The aim is the pressure at which the mean nearest-neighbour distance of Hg2O (Pn-3m) comes to 2.2551 Å, within 0.0030 Å. The runs use MACE-MPA-0 in MACE. Only the settings 0, 0.5, 1, 1.5 and 2 GPa can be computed.

At 0 GPa, the first run yields 2.2935 Å. The current value is too high, and pressure usually brings the atoms closer together. This points to 0.5 GPa as the next setting. It gives 2.2791 Å. A straight line through the last two runs reaches the target at about 1.33 GPa. The nearest available setting, 1.5 GPa, gives 2.2538 Å. The result lies close enough to 2.2551 Å, within the tolerance, and the search is complete.

Each run mentioned above appears in the table below, earliest first.

| pressure (GPa) | mean nearest-neighbour distance (Å) |
|---|---|
| 0 | 2.2935 |
| 0.5 | 2.2791 |
| 1.5 | 2.2538 |